## Crystals that contain cobalt: search for a set elastic constant C44

Among 15 crystals that contain cobalt, a crystal with an elastic constant C44 of 48.3 GPa, within 3.0 GPa, was sought. Candidates were calculated one after another with rigid-ion Morse in LAMMPS. Before the search, the mean nearest-neighbour distance of each candidate was known from earlier calculations. The values were these.

| candidate | mean nearest-neighbour distance (Å) |
|---|---|
| Ca6Ti2ZnCoO12 (R32) | 2.064 |
| CoNi5O6 (P-3m1) | 2.098 |
| MgCoO2 (R3m) | 1.985 |
| MgCo3O4 (P4/mmm) | 2.121 |
| MgCo4O5 (R3m) | 1.983 |
| Ca3TiCoO6 (R-3c) | 2.067 |
| CoSnO3 (R32) | 2.031 |
| ZrTiCo2O6 (R3) | 1.988 |
| MgCoO2 (R-3m) | 2.120 |
| Zn5CoO6 (P3m1) | 1.964 |
| Sc2CoSnO6 (P-6m2) | 2.004 |
| MgCo7O8 (P3m1) | 1.981 |
| Mg3Co5O8 (P3m1) | 1.982 |
| CaCr4CoO8 (F-43m) | 2.028 |
| ZnCr4CoO8 (F-43m) | 1.978 |

In earlier results for crystals that contain cobalt, those with a larger mean nearest-neighbour distance had mostly shown a higher elastic constant C44. The candidates were selected on this basis. The first candidate was CoNi5O6, with an elastic constant C44 of 109.7 GPa. A result that high called for a smaller mean nearest-neighbour distance. The next candidate, ZnCr4CoO8, with a mean nearest-neighbour distance of 1.978 Å, gave 95.3 GPa. Since the value was above the target, the search moved to a smaller mean nearest-neighbour distance with Zn5CoO6, at 1.964 Å, which gave 42.5 GPa. The search ended without a match. From the results so far and the rule that guided the search, the wanted crystal was expected to have a mean nearest-neighbour distance between 1.964 Å and 1.978 Å, but none of the untried candidates fell in that range. The closest result was that of Zn5CoO6, at 42.5 GPa.